# Finding the biaxial strain in the (0001) plane that gives BAs (wurtzite) a wanted maximum zone-centre phonon frequency without LO shift

Question: at what biaxial strain in the (0001) plane is the maximum zone-centre phonon frequency without LO shift of BAs (wurtzite) equal to 694.94 cm⁻¹, within 2.00 cm⁻¹? Method: PBE calculations with VASP. Keep in mind that runs can be done at -2, -1, 0, +1 and +2 % and nowhere in between.

We start at 0 % and get 685.03 cm⁻¹. That is too low, and one run does not show which way to go, so we try -2 %. It gives 710.75 cm⁻¹.

A linear estimate from the last two runs points to about -0.8 %, so we run at -1 %, the closest setting, and get 694.56 cm⁻¹. That is close enough to 694.94 cm⁻¹, so we stop.